The question addressed is at which thickness of a film with (110) faces the electron affinity of GaP (zinc blende) reaches 3.86 eV, within 0.02 eV. This is answered by HSE06@PBE calculations in GPAW. All calculations were performed on structures previously relaxed with PBE. Calculations can be carried out only at the following settings: 3.9, 7.8, 11.7 and 15.6 Å.

A first run was made at 3.9 Å, giving 3.44 eV. The first run was made at an end of the available range, and the value obtained was too low. Only settings on one side therefore remain, and 11.7 Å is used next. A value of 3.90 eV is obtained.

As the target is enclosed by the runs at 3.9 Å and 11.7 Å, the setting 7.8 Å between them was chosen. It gave 3.86 eV. As the target is reached within the tolerance, the search is stopped. Three runs were made in all.